The task here is to find the share of Ge replaced by Se that brings the lattice parameter c of GeO2 (rutile) to 2.862 Å, with a tolerance of 0.004 Å. The answer comes from calculations with HISS using the unnamed code. Calculations are available only at the following settings: 0, 6.25, 12.5 and 25 %.

The search begins at 25 %, where the result is 2.920 Å.

Since the first run already sat at one end of the range of settings and its value was too high, the remaining candidates all lie on one side of it. Of these, 12.5 % comes next, and it gives 2.880 Å.

A linear estimate from the last two runs puts the target at about 6.9 %. The nearest setting we can use is 6.25 %, and it gives 2.864 Å.

This lies close enough to the target, and we stop here.